### Setting the pressure for a given lattice parameter a of Fe4Te3S (I4mm)

Sought is the pressure at which Fe4Te3S (I4mm) has a lattice parameter a of 4.99 Å (within 0.01 Å). Calculations with PBE+D3(BJ) in VASP 6.6.1 are used for this. Runs can be performed at the following settings only: 0, 3, 6 and 12 GPa.

A starting run at 0 GPa yields 5.03 Å. Because pressure usually shortens the lattice parameters, a value that is too high indicates on which side the next setting should lie. The setting 3 GPa was taken and yielded 4.98 Å. The target of 4.99 Å is reached within the tolerance. No further settings were tried.